Sought here is the share of Sn replaced by Zr at which KLaSn2O6 (P4/mmm) attains a lattice parameter c of 8.3165 Å, within 0.0090 Å, as calculated with r2SCAN+D3(BJ)-ATM in the unnamed code. Runs are restricted to 0, 25, 50, 75 and 100 %, and no intermediate settings can be computed.

The search begins at 0 %, which gives 8.1420 Å.
A value that is too low, from a first run at an extreme setting, leaves settings on one side only. Next in line was 25 %, which gave 8.1707 Å.
Still short of the target after a step in the right direction, the search moves on to 75 %, which gives 8.2643 Å.
At 100 %, beyond the last setting in the same direction, the result is 8.3190 Å.
This meets the target: at 100 %, the value is 8.3190 Å, after four runs in total.
By interpolation, the value of exactly 8.3165 Å corresponds to about 98.9 %.